## Selection of a crystal by density from crystals that contain tellurium

The aim is to find, among 11 crystals that contain tellurium, one with a density of 3.7 g/cm³, within 0.1 g/cm³. Candidates are calculated one after the other with r2SCAN in the unnamed code. The candidates and their known mean atomic masses:

```
candidate   structure  mean atomic mass (u)
Al3AgP2Te2      P-4m2                 63.25
Re3MoTe4S4        R3m                107.77
Zn3Te2Se         Imm2                 88.39
Sc8Te           P-62m                 54.14
Ga4Te2SeS3         Cm                 70.92
ZnBeTe2        Pmc2_1                 82.40
Hg5Te2Se3         R3m                149.51
Zn2AlAuTe4      I-42m                108.14
Na2Au2TeSe       P4mm                107.75
HfTe2           Fd-3m                144.56
NaLiTe2          P3m1                 71.28
```

Among crystals that contain tellurium, a higher mean atomic mass has mostly gone with a higher density in earlier results. The search uses this as a guide.

The search starts with Hg5Te2Se3, which gives 7.8 g/cm³. Too high. A crystal with a lower mean atomic mass is chosen, NaLiTe2 (71.28 u), and gives 4.1 g/cm³. The last two results define a straight line that reaches the target at a mean atomic mass of about 62.82 u. The next candidate, Al3AgP2Te2 (63.25 u), gives 4.2 g/cm³. The result for Al3AgP2Te2 moved away from the target, against the rule of thumb. The mean atomic mass alone does not decide the outcome. The search continues. Since the value is above the target, the search moves to a lower mean atomic mass. Sc8Te, at 54.14 u, yields 3.7 g/cm³. This matches 3.7 g/cm³ within the tolerance. The search ends here.